We look for a volume per atom of 15.86 Å³, within 0.30 Å³, among 11 crystals of space group P3m1 that contain carbon. Each candidate is calculated separately. The method is GFN1-xTB, the program tblite.

The table gives the known mean atomic mass of each candidate.

```
candidate   mean atomic mass (u)
SiC7                       14.02
Si5GeC6                    23.76
Si4Ge2PbC3                 50.08
Ti7SiC8                    28.70
Si6Ge7Sn2C                 57.90
TiSi3C4                    22.52
Ti3WCN3                    47.68
Si6GePb2C7                 46.23
HfSi4C5                    35.09
ZrSi3C4                    27.94
HfSi3C4                    38.85
```

Among crystals of space group P3m1 that contain carbon, a higher mean atomic mass mostly goes with a larger volume per atom. Earlier results show this. It guides our choice. The search begins with SiC7, which gives 6.80 Å³. The value is below the target. Next comes Si6GePb2C7, whose mean atomic mass is higher at 46.23 u. The result is 14.33 Å³. A linear estimate through the two most recent results gives a mean atomic mass of about 52.77 u. Of the candidates still available, Si4Ge2PbC3 lies nearest at 50.08 u, and its result is 16.06 Å³. With this crystal the search is complete.